**Finding the share of La replaced by Y that gives LaAlO3 (cubic perovskite) a chosen lattice parameter a**

The task is to find the share of La replaced by Y at which LaAlO3 (cubic perovskite) has a lattice parameter a of 3.754 Å, within 0.005 Å. Calculations with r2SCAN+D3(BJ)-ATM, run in the unnamed code, provide the answer. The available runs cover 0, 25, 50, 75 and 100 % and nothing in between.

At 50 %, the first calculation yields 3.727 Å. The result lies below the target, and one run cannot tell whether to raise or lower the setting. A second run at 0 % probes this and gives 3.779 Å. Treating the change between the last two runs as linear, we expect the target near 24 %. The run at 25 %, the nearest available, gives 3.753 Å. The value meets the target of 3.754 Å within the tolerance. The search is complete after three runs.